IrRu (P4/mmm): adjusting shear strain between [001] and [110] to reach a given mean nearest-neighbour distance

At what shear strain between [001] and [110] does the mean nearest-neighbour distance of IrRu (P4/mmm) reach 2.6971 Å, within 0.0020 Å? We answer this with revPBE calculations in SIESTA. The settings open to us are limited to 0, +0.75, +1.5 and +2.25 %.

Starting at 0 %, we obtain 2.7191 Å. Starting from an extreme setting gave a value above the target. That leaves only the settings on one side, and +1.5 % comes next, at 2.7008 Å.

The result moved towards the target without reaching it. Going further, to +2.25 %, gives 2.6906 Å. 2.6971 Å falls between the results for +1.5 % and +2.25 %, two adjacent settings, but neither result is within the tolerance, so no setting qualifies. The best is +1.5 %, with 2.7008 Å. A straight line between them meets the target at roughly +1.77 %.

All runs are collected in the following table, in the order in which they were performed.

| strain (%) | mean nearest-neighbour distance (Å) |
|---|---|
| 0 | 2.7191 |
| 1.5 | 2.7008 |
| 2.25 | 2.6906 |